## Search over biaxial strain in the (100) plane for the minimum direct gap of GeO2 (rutile)

This section finds, by SCAN calculations in VASP 6.6.1, the biaxial strain in the (100) plane at which the minimum direct gap of GeO2 (rutile) comes within 0.040 eV of 2.583 eV. The calculations used structures previously relaxed with PBEsol. Calculations are available only at -3.6, -2.4, -1.2 and 0 %.

At 0 %, the calculation yields 2.052 eV.

The value from the first run, taken at the outermost setting, was too low. This left one side of the range open, and -2.4 % was tried next, with the result 2.591 eV.

The deviation from the target 2.583 eV is within the tolerance, so the search stops here.

The setting for exactly 2.583 eV, interpolated from the runs, is about -2.36 %.